The aim is to find the biaxial strain in the (0001) plane for which Co3NiGe4 (R3) has an in-plane stress of −2.85 GPa, to within 0.50 GPa. Calculations with LDA, carried out in CP2K 2026.2, serve this purpose. For this purpose, computations are limited to the values -1.6, -0.8, +0.8 and +1.6 %.

The starting point is −1.6 %, which gives −5.47 GPa. The result so far is too low. The relation that more stretching needs more tensile stress determines the side on which the search continues, and the calculation at −0.8 % yields −2.68 GPa. This value lies within the tolerance, and the search concludes.